Goal: find the biaxial strain in the (001) plane at which Ba2ZnHgO4 (P4/mmm) has a density of 6.747 g/cm³, give or take 0.020 g/cm³. Method: PBE+D3 in SIESTA 5.4.2. The runs are limited to the following settings: -2, -1, 0, +1 and +2 %.

The first calculation, at 0 %, gives 6.641 g/cm³. The value so far is too low. Since stretching a crystal usually lowers its density, the next run goes to −1 %, which gives 6.753 g/cm³. Close enough to the target of 6.747 g/cm³. Done after two runs.